Target: a formation energy of -1.99 eV/atom (within 0.07 eV/atom) among 10 crystals of space group Amm2. Candidates are calculated one at a time with PBEsol using the unnamed code. Earlier calculations give the mean nearest-neighbour distance of each candidate, listed below.

| candidate | mean nearest-neighbour distance (Å) |
|---|---|
| Al3NiCuRh | 2.45 |
| ZrHf3Se8 | 2.65 |
| LiGaS2 | 2.33 |
| TiMnFeO5 | 1.88 |
| NbInPb2O6 | 2.03 |
| Th3Co3SnPb2 | 2.78 |
| Cs2HgGeCl6 | 2.76 |
| Hf2TiMoN2 | 2.09 |
| Cr2TeSe | 2.63 |
| GaIn3BiAs3 | 2.63 |

Among crystals of space group Amm2, a larger mean nearest-neighbour distance has mostly gone with a higher formation energy in earlier results. The choice of the next candidate relies on this, within crystals of space group Amm2 only. Hf2TiMoN2 comes first and gives -1.17 eV/atom. This is too high, so a crystal with a smaller mean nearest-neighbour distance is next: TiMnFeO5, with 1.88 Å. It gives -2.04 eV/atom. This matches the target of -1.99 eV/atom within the tolerance, so the crystal is the one looked for.